The share of Si replaced by Hf at which the lattice parameter a of Si2GeN4 (Pm) attains 8.3051 Å, to within 0.0600 Å, is to be determined. For this purpose, calculations are carried out with PBEsol using GPAW. The settings open to calculation are restricted to 0, 25, 50, 75 and 100 %.

The search is begun at 75 %, where 8.7635 Å is obtained. This value is too high. Since a single run does not show in which direction to proceed, a second run is made at 25 %. It gives 8.3194 Å. The search therefore ends at 25 %, whose value of 8.3194 Å satisfies the target of 8.3051 Å.